A search among crystals of three elements for a given band gap

It is asked which of 13 crystals of three elements has a band gap of 6.21 eV, within 0.10 eV. The band gap is calculated with PBEsol in GPAW for one candidate at a time. Prior to these calculations, the structures had been relaxed with r2SCAN.

The following table gives the mean atomic mass of the candidates, which is available before any calculation is made.

| candidate | mean atomic mass (u) |
|---|---|
| NaAgSe (P4/nmm) | 69.94 |
| In2BiAs (P-4m2) | 128.39 |
| Ga2GeO5 (C2/c) | 36.51 |
| Si2GeN4 (P2_1/m) | 26.40 |
| SiGeO4 (P2_1/c) | 27.45 |
| ScCuS2 (P3m1) | 43.16 |
| FeSbO4 (Cmmm) | 40.27 |
| BeSiAs2 (I-42d) | 46.74 |
| AlAgSe2 (P6_3/mmc) | 73.20 |
| AlPO4 (I-4) | 20.33 |
| K2PtSi2 (P-3m1) | 65.89 |
| Ti2WSi6 (C222) | 49.79 |
| TiV4Si3 (I4/mcm) | 41.99 |

For crystals of three elements, a higher mean atomic mass has mostly been found to go with a smaller band gap in earlier results, and the choice of the next candidate is guided accordingly.

The search begins with K2PtSi2, and its band gap is found to be 0.00 eV.

A crystal with a lower mean atomic mass is needed because the last value is too low. The choice falls on AlPO4 (mean atomic mass 20.33 u), which gives 6.19 eV.

The result lies within the tolerance of the target, so this is the crystal that was looked for, and the search is concluded after two runs.